# Finding the strain along [11-20] under uniaxial stress at which Sc2GaInO6 (R3) attains a chosen band gap

The aim here is to find at which strain along [11-20] under uniaxial stress the band gap of Sc2GaInO6 (R3) comes to 3.14 eV, within 0.01 eV. I answer this with PBEsol calculations in Quantum ESPRESSO 7.5. Calculations can be carried out only at the following settings: -2.4, -1.2, 0, +1.2 and +2.4 %.

My first run used +1.2 % and gave a value of 3.21 eV. The result is too high, but one point cannot show the direction of change, so I added a run at +2.4 %. This gave 3.14 eV. The result agrees with the target within the tolerance, and the search was complete after two runs.